The aim is to find the biaxial strain in the (001) plane at which the mean nearest-neighbour distance of TiMnBr2O2 (Pmm2) reaches 2.1746 Å, within 0.0020 Å. Calculations with rev-vdW-DF2 in VASP answer this. Runs were possible only at the settings -1, 0, +1 and +2 %.

A first calculation at -1 % returns 2.1657 Å.

The value obtained so far is too low. Since stretching a crystal usually moves its atoms apart, the search moves to 0 %. This run gives 2.1754 Å. This is close enough to the target value of 2.1746 Å. The search therefore ends.